Thickness of a film with (11-20) faces and the ionisation energy of KBrO3 (R3m)

At which thickness of a film with (11-20) faces does the ionisation energy of KBrO3 (R3m) reach 6.541 eV, within 0.009 eV? PBEsol calculations in VASP 6.6.1 answer this. Calculations are available only at 5.9, 8.9, 11.8 and 14.8 Å.

At 5.9 Å, the starting point, the result is 6.659 eV. Because the first run, at the end of the range, gave too high a value, all remaining candidates lie on one side. The next is 11.8 Å, with a result of 6.537 eV. This satisfies the tolerance. No more settings are tried.